Screening crystals of four elements by transverse speed of sound

Which of 15 crystals of four elements had a transverse speed of sound of 2.117 km/s, within 0.100 km/s? We calculated one candidate after another with MACE-MPA-0 in MACE. Each candidate's mean atomic mass, known beforehand, is listed here.

| candidate | mean atomic mass (u) |
|---|---|
| NiCu2Pd3Sn2 (Pmmm) | 92.81 |
| LuAlGa2O6 (Cm) | 43.74 |
| Na6SbPS8 (P-4) | 34.20 |
| Al5InWO12 (P1) | 32.92 |
| GeSnPb2Se4 (P4/mmm) | 115.20 |
| MnCoIrSi (F-43m) | 83.54 |
| Al3NiCuRu (P3m1) | 50.71 |
| MgGa4CdO8 (R3m) | 38.83 |
| Sr3TaNb2O9 (P-3m1) | 51.57 |
| NaGa2AgTe4 (I-4) | 97.59 |
| AlGa4In3O12 (R3) | 42.12 |
| AlGaB2N4 (Cm) | 21.79 |
| Al3In2CuO8 (Cm) | 35.87 |
| BaNb2PbO6 (P4mm) | 62.63 |
| VTl3Se3S (R3m) | 116.63 |

Earlier results for crystals of four elements showed that those with a higher mean atomic mass mostly had a lower transverse speed of sound, and this guided the choice.

1. We started with Al5InWO12, which gave 3.825 km/s.
2. To bring the value down, we picked NiCu2Pd3Sn2, with a higher mean atomic mass of 92.81 u, and obtained 2.149 km/s.

That matched the target of 2.117 km/s, so the search stopped after two runs.